This section determines the biaxial strain in the (010) plane that gives Al4NiPt2Ru (Cmmm) a volume per atom of 13.45 Å³, within 0.01 Å³, from PBEsol calculations in GPAW. The available settings are limited to -2, -1, 0, +1 and +2 %.

At −1 %, the first calculation yields 13.30 Å³.

We know that stretching a crystal usually gives it more volume. As the present value is too low, the search continues with 0 % and obtains 13.39 Å³.

The last two runs define a straight line that meets the target at about +0.7 %. We therefore calculate at +1 %, the nearest option, which gives 13.45 Å³.

The result meets the target of 13.45 Å³ within the tolerance, so the search stops after three runs.

The next table records the complete sequence of runs described in this section, in the order in which we made them.

<table>
<tr><th>strain (%)</th><th>volume per atom (Å³)</th></tr>
<tr><td>−1</td><td>13.30</td></tr>
<tr><td>0</td><td>13.39</td></tr>
<tr><td>1</td><td>13.45</td></tr>
</table>